Tuning the transverse strain of Ba4CaZr5O15 (Cmmm) by strain along [001] under uniaxial stress

This search looks for the strain along [001] under uniaxial stress at which Ba4CaZr5O15 (Cmmm) has a transverse strain of 0.22 %, within 0.04 %. Each run uses PET-OMat-S in UPET 0.3.1. Runs are available only at -2, -1, +1 and +2 %.

The first setting is −2 %. It gives 0.44 %. The last result was too high. The next setting was chosen on the side indicated by a known effect. That effect is that a crystal that is stretched in one direction usually shrinks across it. With +1 %, the value is −0.21 %. The last two runs, joined by a straight line, point to about −1.0 %. The next run is at −1 %, the nearest setting. It gives 0.22 %. The search finished after three runs. The last result is within the tolerance.